For GaP (wurtzite), the strain along [11-20] under uniaxial stress giving a band gap of 1.283 eV, within 0.006 eV, is located through vdW-DF-C09 calculations in SIESTA. Only the following settings are available for runs: -1.2, 0, +1.2 and +2.4 %.

The search begins at +2.4 %, with a result of 1.027 eV. The opening run at the end of the available range fell short of the target. With one side excluded, 0 % is tried next. It gives 1.270 eV.

Not far enough yet. A run further on, at -1.2 %, gives 1.286 eV. That meets the target within the tolerance. The search stops here after three runs.